## Search over pressure for a chosen lattice parameter c of ZrRuSi (P-62m)

At which pressure does the lattice parameter c of ZrRuSi (P-62m) come to 3.6276 Å, within 0.0040 Å? Calculations with PBEsol in Quantum ESPRESSO 7.5 answer this. Results are available for 0, 3, 6 and 12 GPa, and nowhere in between.

First, at 0 GPa: 3.6655 Å. It is known that pressure usually shortens the lattice parameters. With the current value too high, the next setting is 6 GPa, and it gives 3.6265 Å.

With the target of 3.6276 Å met within the tolerance, the search ends. The value of 3.6276 Å itself would fall at about 5.83 GPa, by interpolation between the runs.